Target: volume per atom of HfV5CN5 (P3m1) equal to 9.229 Å³, tolerance 0.020 Å³. Variable: biaxial strain in the (0001) plane. Method: MACE-MPA-0. Program: MACE 0.3.16. Runs are available only at the following settings: -3.6, -2.4, -1.2 and 0 %.

At -1.2 %, the calculated value is 9.477 Å³.

As stretching a crystal usually gives it more volume, a value that is too high indicates on which side to continue. The next run uses -3.6 % and yields 9.216 Å³.

This meets the target within the tolerance, which concludes the search.

Between the calculated points, 9.229 Å³ would be reached near -3.48 %, as obtained by interpolation.